Among 12 crystals that contain gallium, the workflow seeks one with a shear modulus within 3.00 GPa of 98.64 GPa, calculating the shear modulus with PBE in VASP 6.6.1 for one candidate at a time.

The formation energy of every candidate is known from earlier calculations and is listed below.

| candidate | formation energy (eV/atom) |
|---|---|
| GaInAsP (I2_12_12_1) | −0.2949 |
| Al2Ga2PN3 (P3m1) | −0.6456 |
| Zn3Ga2O6 (R3m) | −1.5863 |
| GaIn2Sb3 (I-4m2) | −0.1210 |
| Ga3B2SbAs4 (R3m) | 0.0837 |
| Ga2In3Sb2As3 (R3m) | −0.1815 |
| AlGa2P3 (P3m1) | −0.4908 |
| LaYGa2O6 (P4/mmm) | −2.5224 |
| LaYAlGaO6 (R3) | −2.9758 |
| AlGa2AsP2 (Imm2) | −0.4467 |
| GaIn3SbP3 (R3m) | −0.1820 |
| AlGa2N3 (Imm2) | −0.7705 |

In earlier results on crystals that contain gallium, formation energies and shear moduli mostly move in opposite directions, a higher formation energy going with a lower shear modulus. The search relies on this.

The first candidate is GaInAsP, with a shear modulus of 35.54 GPa. Next, with a lower formation energy: LaYGa2O6 (−2.5224 eV/atom), giving 96.69 GPa. LaYGa2O6 gives 96.69 GPa, which meets the target of 98.64 GPa. The search took two runs.